# Matching a target film height in ZnSnTe2 (single layer) through the biaxial strain in its plane

Here the goal is a film height of 5.016 Å for ZnSnTe2 (single layer), within 0.020 Å, and the setting to vary is biaxial strain in its plane. All runs use PET-MAD-S 1.6 in UPET 0.3.1. Settings other than -1.5, 0, +1.5 and +3 % could not be run, so only those values are covered.

Starting at 0 %, the result is 5.066 Å. That is too high, and one run doesn't show which way to go, so the second run is at −1.5 %. It gives 5.143 Å. Linearly, the last two runs point to about +1.0 %. I used +1.5 %, the nearest setting, and got 4.984 Å. Since 0 % and +1.5 % are adjacent settings and their results straddle 5.016 Å without either landing within tolerance, there is nothing more to try. The nearest is +1.5 %, giving 4.984 Å. Drawing a straight line between the two gives about +0.9 %.

All runs in one place, in the order they were done:

```
strain (%)  height (Å)
0                5.066
−1.5             5.143
1.5              4.984
```